## Tuning the mean nearest-neighbour distance of MnGeO3 (R-3) by biaxial strain in the (0001) plane

To find the biaxial strain in the (0001) plane at which MnGeO3 (R-3) has a mean nearest-neighbour distance of 1.9439 Å within 0.0007 Å, runs at several settings are calculated with SevenNet-0 in SevenNet. Calculations are available only at -1.5, -1, -0.5 and 0 %.

At -1.5 %, the first calculation gives 1.9349 Å. So far the value is too low. It is known that stretching a crystal usually moves its atoms apart, and this points to -1 % as the next setting. The calculation there gives 1.9393 Å.

The last two runs, joined by a straight line, point to about -0.48 %. The nearest setting on offer is -0.5 %. It gives 1.9437 Å. This meets the target of 1.9439 Å within the tolerance, which ends the search.

All the runs described above are collected in the following table, in the order they were carried out.

```
strain (%)  mean nearest-neighbour distance (Å)
-1.5                                     1.9349
-1                                       1.9393
-0.5                                     1.9437
```